Using WC in Quantum ESPRESSO 7.5, we look through 15 crystals of space group I-4m2 one by one for a minimum direct gap of 0.63 eV, within 0.05 eV. The crystal structures were relaxed beforehand with PBEsol. The table below gives the mean atomic mass of each candidate, which is already known.

<table>
<tr><th>candidate</th><th>mean atomic mass (u)</th></tr>
<tr><td>ZrHfGe2O8</td><td>45.25</td></tr>
<tr><td>Zn2Cd3TeS4</td><td>72.38</td></tr>
<tr><td>Zn5TeSe2S2</td><td>67.66</td></tr>
<tr><td>Ga2InN3</td><td>49.38</td></tr>
<tr><td>Cd2HgSeS2</td><td>94.75</td></tr>
<tr><td>Mg2Cd3TeS4</td><td>64.17</td></tr>
<tr><td>Ga2InP3</td><td>57.86</td></tr>
<tr><td>AlGa2As2P</td><td>57.87</td></tr>
<tr><td>HfSi2GeO8</td><td>36.27</td></tr>
<tr><td>Y2TeSe2</td><td>92.67</td></tr>
<tr><td>Sc2InN3</td><td>41.13</td></tr>
<tr><td>Si5Ge</td><td>35.51</td></tr>
<tr><td>Al5Sb3As2</td><td>65.00</td></tr>
<tr><td>Si4GeC5</td><td>24.50</td></tr>
<tr><td>Mg4CdO5</td><td>28.96</td></tr>
</table>

Among crystals of space group I-4m2, a higher mean atomic mass has mostly gone with a smaller minimum direct gap in earlier results. We use this to choose the next candidate.

Starting with Al5Sb3As2, the result is 0.70 eV.

The result is too high. Choosing a higher mean atomic mass, we take Zn5TeSe2S2, whose mean atomic mass is 67.66 u, and get 1.04 eV.

Against the rule of thumb, Zn5TeSe2S2 ends up further from the target. The mean atomic mass is therefore only part of the picture, and the search continues. Since the value is too high, a crystal with a higher mean atomic mass comes next. That is Y2TeSe2, at 92.67 u, and it yields 0.62 eV.

This is the crystal we were looking for, so the search ends here.